Finding the biaxial strain in the (001) plane that gives Si2Ge (C2/m) the wanted density

At which biaxial strain in the (001) plane does the density of Si2Ge (C2/m) come to 3.470 g/cm³, within 0.010 g/cm³? We answer this with PBEsol calculations in GPAW. The settings we can compute are limited to -3, -1.5, 0, +1.5 and +3 %.

The starting point is 0 %, with a result of 3.397 g/cm³. The value so far is too low. Since stretching a crystal usually lowers its density, the next setting to try is -1.5 %, which gave 3.467 g/cm³. That falls within the tolerance, which finishes the search after two runs.